Searching crystals of space group I-4m2 that contain selenium for a given mean nearest-neighbour distance

Here the task is to find, among 9 crystals of space group I-4m2 that contain selenium, a crystal whose mean nearest-neighbour distance is 2.5735 Å, with a tolerance of 0.0090 Å. Each candidate is calculated separately with PBE, running Quantum ESPRESSO.

I already know the mean atomic mass of all candidates. Here it is:

\begin{tabular}{lr}
\hline
candidate & mean atomic mass (u) \\
\hline
TiSnSe4 & 80.41 \\
Cd3Se2S & 87.87 \\
Hg5Te3Se2 & 154.37 \\
Cd3SeS2 & 80.05 \\
Zn5Te2SeS2 & 72.52 \\
Zn5Te3Se2 & 86.76 \\
Cd5Te3Se2 & 110.28 \\
ScGeSbTe2Se2 & 93.21 \\
ZnHg2Te2Se & 133.46 \\
\hline
\end{tabular}

I rely on a pattern seen earlier for crystals of space group I-4m2 that contain selenium: those with a higher mean atomic mass mostly show a larger mean nearest-neighbour distance.

To begin, I calculate Cd3Se2S and obtain a mean nearest-neighbour distance of 2.6301 Å. Since the value lies above the target, I choose a crystal with a lower mean atomic mass. This is Zn5Te2SeS2 (72.52 u), which gives 2.4863 Å. From a linear estimate based on the last two results, the target should lie near a mean atomic mass of 81.83 u. The closest remaining candidate is TiSnSe4 (80.41 u). It gives 2.5730 Å. This is near enough to 2.5735 Å, and I take this crystal as the one sought.